Density of ThOs2Si2 (I4/mmm) as a function of strain along [001] under uniaxial stress

For ThOs2Si2 (I4/mmm), the strain along [001] under uniaxial stress is sought at which the density equals 13.078 g/cm³ to within 0.010 g/cm³. Each run uses PBEsol in the unnamed code. Calculations are available only at -1.5, 0, +1.5 and +3 %.

The first run, at 0 %, gives 13.000 g/cm³. It is known that stretching a crystal usually lowers its density. With the value so far too low, the search moves to -1.5 %, which yields 13.084 g/cm³. This run is within the tolerance, and the search concludes after two runs. By interpolation, the setting for exactly 13.078 g/cm³ is about -1.39 %.